## Finding the strain along [001] under uniaxial stress that gives Mn2N (Pbcn) its desired maximum atomic spin moment

Calculations with PBEsol, performed in SIESTA, are used to locate the strain along [001] under uniaxial stress at which Mn2N (Pbcn) has a maximum atomic spin moment of 2.03 μB, within 0.01 μB. Before these calculations, the structures were relaxed with a different method, PBE. Within this study, a crystal can be computed at -1.2, 0, +1.2 and +2.4 % only.

An initial run is made at 0 %, and it gives 2.06 μB. The value exceeds the target. Since one point alone gives no direction, a further run follows at +2.4 %, yielding 2.11 μB. A linear estimate from the two most recent results points to roughly -1.4 %. The closest setting that can be used is -1.2 %, and it yields 2.03 μB. The result falls within the tolerance, which concludes the search.

The runs described above are gathered here in a single table, arranged in the order of their execution.

| strain (%) | max. spin moment of an atom (μB) |
|---|---|
| 0 | 2.06 |
| 2.4 | 2.11 |
| -1.2 | 2.03 |